Worked example: choosing from crystals of space group P4mm by mean nearest-neighbour distance

Here we search 9 crystals of space group P4mm for a mean nearest-neighbour distance of 2.9665 Å, allowing 0.0300 Å either way. Every calculation is a rev-vdW-DF2 run in VASP, made for one candidate before moving on.

The mean atomic mass of each candidate is already known and is given in the table below.

| candidate | mean atomic mass (u) |
|---|---|
| In2CuAg | 100 |
| ZnGe2O3 | 43 |
| CdSnTe2 | 122 |
| ZnCd2O3 | 56 |
| ZnSn2O3 | 58 |
| Zn2CdPbO4 | 64 |
| ZnPbO2 | 76 |
| ZnPb2O3 | 88 |
| Zn2Ge3Pb3O8 | 69 |

For crystals of space group P4mm, earlier results indicate that the mean nearest-neighbour distance is mostly larger where the mean atomic mass is higher. We let this steer the search.

The search opens with ZnCd2O3, which gives 2.1529 Å. The result is below the target. The next candidate should have a higher mean atomic mass, and CdSnTe2, at 122 u, gives 2.9678 Å. This crystal is therefore the one we wanted, found after two runs.